Among 9 crystals of 5 elements, which one has a formation energy equal to −1.4039 eV/atom, to within 0.0700 eV/atom? We answer this by calculating the formation energy of candidates in turn, using r2SCAN in the unnamed code.

For each candidate the volume per atom has been calculated before, and the values are listed in the table.

| candidate | volume per atom (Å³) |
|---|---|
| Zn2Cd2GePbO8 (Pmm2) | 12.578 |
| ScZn2Al2InO8 (C2/m) | 10.849 |
| Y4Cu4Se3SO4 (I4mm) | 16.075 |
| Si4Ge3SnPb3C5 (Pm) | 18.012 |
| YScAl2In4N8 (Fmm2) | 11.748 |
| CdCu2SiSe2S2 (Fmm2) | 20.674 |
| GaCd2AgSeS3 (Cm) | 24.232 |
| AlGaIn2SeS5 (P1) | 20.483 |
| ZrHfTi3MoN6 (Cm) | 10.427 |

We are guided by earlier results for crystals of 5 elements: within this group, a larger volume per atom mostly goes with a higher formation energy.

We begin with AlGaIn2SeS5, and its formation energy is found to be −0.8095 eV/atom. The result is above the target. The next candidate should have a smaller volume per atom, and Si4Ge3SnPb3C5, at 18.012 Å³, gives 0.6139 eV/atom. This result for Si4Ge3SnPb3C5 runs against the rule of thumb, showing that other things besides the volume per atom matter. The search continues. To bring the value down, we move to ScZn2Al2InO8, whose volume per atom of 10.849 Å³ is smaller. Its result is −2.6185 eV/atom. A linear estimate from the last two results points to a volume per atom of roughly 13.541 Å³. Among those not yet tried, Zn2Cd2GePbO8 lies nearest with 12.578 Å³, and we obtain −1.3861 eV/atom. That matches the target of −1.4039 eV/atom, so this crystal is the one sought.